Which of 11 crystals of space group Pmm2 has a density of 3.816 g/cm³ within 0.300 g/cm³? To answer this, the density was calculated candidate by candidate using WC in SIESTA.

The mean atomic mass of each candidate, known beforehand, is listed below.

| candidate | mean atomic mass (u) |
|---|---|
| WMoO6 | 46.97 |
| HfTi3Si2Ge2 | 65.44 |
| Ge4TeSe2S | 76.02 |
| Ti3Zn | 52.25 |
| Ca2Zn2S3O | 40.39 |
| TaWN2 | 98.20 |
| Lu2Al3In3 | 96.92 |
| GaIn3P4 | 67.26 |
| Ag3Au3Sn2 | 143.99 |
| TaNb3Sb4 | 118.34 |
| GaIn3SbP3 | 78.61 |

Within crystals of space group Pmm2, earlier results link a higher mean atomic mass to a higher density in most cases. The candidates were chosen on this basis.

The search starts with Ge4TeSe2S, which gives 5.421 g/cm³.

Too high. Moving to a lower mean atomic mass, the next candidate is HfTi3Si2Ge2 (65.44 u), which yields 6.867 g/cm³.

HfTi3Si2Ge2 moved the result away from the target. The mean atomic mass thus does not fully govern the outcome, and the search was continued. To lower the result, a candidate with a lower mean atomic mass was selected: Ca2Zn2S3O, with 40.39 u. It gives 3.813 g/cm³.

The result matches the target of 3.816 g/cm³ within the tolerance, so this is the crystal sought.